We now seek, among 9 crystals of space group Pmm2, a crystal with a density of 7.07 g/cm³, allowing 0.10 g/cm³. The density is obtained with LDA in CP2K 2026.2 for one candidate after another. The following table lists the known mean atomic mass of every candidate.

```
candidate	mean atomic mass (u)
Al5GaAs3P3	44
Si3Ge5	56
CsGaSeO	74
GaInSbAs	95
VInPb2O6	68
GaInBiAs	117
ZrMoPI	86
Al2GaInN4	37
HgPbSeS	130
```

Within crystals of space group Pmm2, earlier results show a higher mean atomic mass mostly paired with a higher density, and this is what guides the choice here. For Si3Ge5, the first candidate, the calculation gives a density of 4.45 g/cm³. Too low. Following the rule of thumb, we choose GaInBiAs, whose mean atomic mass of 117 u is higher, and find 6.71 g/cm³. A linear estimate from the last two results places the target near a mean atomic mass of 127 u. The closest candidate left is HgPbSeS, with 130 u. It yields 7.07 g/cm³. With this, the crystal that matches the target of 7.07 g/cm³ has been found.